## Search over pressure for the target product of resistivity and mean free path of MgNi3C (Pm-3m)

For MgNi3C (Pm-3m), we vary the pressure and calculate the product of resistivity and mean free path with PBEsol in VASP until it meets 10.94 ×10⁻¹⁶ Ω m², within 0.03 ×10⁻¹⁶ Ω m². The search is limited to the settings 0, 3, 6 and 12 GPa.

Starting at 0 GPa, the calculation gives 11.11 ×10⁻¹⁶ Ω m².
An extreme setting gives the first value, and that value is too high. The search therefore continues on the one remaining side with 6 GPa, which returns 10.77 ×10⁻¹⁶ Ω m².
A straight line through the two latest results meets the target near 3.0 GPa, so the next run uses 3 GPa and returns 10.96 ×10⁻¹⁶ Ω m².
This lies within the tolerance of the target, so the search ends here.

All runs described above appear in the table below, in the order in which they ran.

| pressure (GPa) | resistivity × mean free path (×10⁻¹⁶ Ω m²) |
|---|---|
| 0 | 11.11 |
| 6 | 10.77 |
| 3 | 10.96 |